Control of strain normal to the plane in WMoN2 (P3m1) by biaxial strain in the (0001) plane

We seek the biaxial strain in the (0001) plane for which the calculated strain normal to the plane of WMoN2 (P3m1) equals −0.7 % within 0.1 %. All runs use SevenNet-0 in SevenNet 0.13.0. For this question, the available settings are -2, -1, +1 and +2 % only.

We begin at +2 %, which yields −1.4 %. So far the value is too low. It is known that a crystal that is stretched in a plane usually gets thinner across it. The search therefore moves to +1 %, with the result −0.7 %. Since this value is within the tolerance, no further run is needed. In total, the search took two runs.